## Determination of the thickness of a film with (010) faces that gives ZnCd3Se4 (Cm) a prescribed minimum direct gap

The minimum direct gap of ZnCd3Se4 (Cm) depends on the thickness of a film with (010) faces. The setting at which it reaches 1.64 eV, within 0.04 eV, is located here by calculations with PBEsol in GPAW. The available settings are restricted to 4.2, 6.3, 8.4 and 10.5 Å, and no intermediate values can be computed.

At 6.3 Å, the starting point, the result is 1.83 eV. As the result is too high and its dependence on the setting is not yet known, a second run is carried out at 10.5 Å. The value obtained is 1.47 eV. The runs at 6.3 Å and 10.5 Å enclose the target. At 8.4 Å, lying between these settings, the value is 1.64 eV. This value lies within the tolerance, so no further runs are needed.

The table below records each run in the sequence in which it was performed.

| thickness (Å) | minimum direct gap (eV) |
|---|---|
| 6.3 | 1.83 |
| 10.5 | 1.47 |
| 8.4 | 1.64 |